I looked for the pressure at which the mean nearest-neighbour distance of KAlMo2O8 (P-3m1) comes to 1.8423 Å, within 0.0020 Å, using PET-OMat-S in UPET. The available settings for runs are 0, 1.5, 3, 4.5 and 6 GPa, and no others.

Run one, at 0 GPa: 1.8729 Å. The value so far is too high. Since pressure usually brings the atoms closer together, the next run was 1.5 GPa, which gave 1.8592 Å.

The last two runs give a linear estimate of about 3.4 GPa. The next run is at 3 GPa, the nearest setting, and gives 1.8504 Å. The linear estimate from the last two runs is about 4.4 GPa. The closest setting available is 4.5 GPa, giving 1.8436 Å. That is close enough to 1.8423 Å, so no further runs are needed.